Our aim was to locate the strain along [0001] under uniaxial stress at which Cd3Te2Se (P3m1) has a density of 6.15 g/cm³, allowing a deviation of 0.01 g/cm³, and we did this through a series of LDA calculations in GPAW. The set of settings we were able to run comprises -3.6, -2.4, -1.2 and 0 % and nothing else.

We began at 0 % and obtained 6.06 g/cm³. The value obtained so far was too low, and since stretching a crystal usually lowers its density, the search moved to -1.2 %, which gave 6.09 g/cm³. Drawing a straight line through the two most recent results puts the target near -3.6 %. We therefore chose -3.6 %, which is as close as the settings allow, and found 6.15 g/cm³. This lies within the tolerance, so the search ended here after three runs.